A minimum optical phonon frequency of 101.1 cm⁻¹ is wanted, within 3.0 cm⁻¹. The candidates are 10 crystals of space group R3m. Each is calculated in turn, with CHGNet 0.3.0 in the chgnet package. For each candidate, mean nearest-neighbour distance has already been calculated. The results are given in the table.

```
candidate,mean nearest-neighbour distance (Å)
InAlSb2,2.76
Al2SbAs,2.53
ScZnGaO4,1.99
Si3C,2.01
GaInCuO4,2.00
GaAlAs2,2.48
MgCd2CoO4,2.05
ZnHgSeS,2.46
InAgO3,2.10
GaInSb2,2.74
```

For crystals of space group R3m, earlier results indicate that a larger mean nearest-neighbour distance mostly goes with a lower minimum optical phonon frequency. The candidates are chosen with this in mind. First, Si3C is calculated. The result is 118.0 cm⁻¹. The value is too high. The next candidate, InAgO3, has a larger mean nearest-neighbour distance (2.10 Å). For it, 105.2 cm⁻¹ is obtained. This is too high. So a crystal with a larger mean nearest-neighbour distance is taken next: ZnHgSeS, with 2.46 Å. It gives 33.2 cm⁻¹. The search ends without a match. From the results so far and the search rule, the wanted crystal should have a mean nearest-neighbour distance between 2.10 Å and 2.46 Å. No untried candidate falls in this range. The closest result was obtained for InAgO3, at 105.2 cm⁻¹.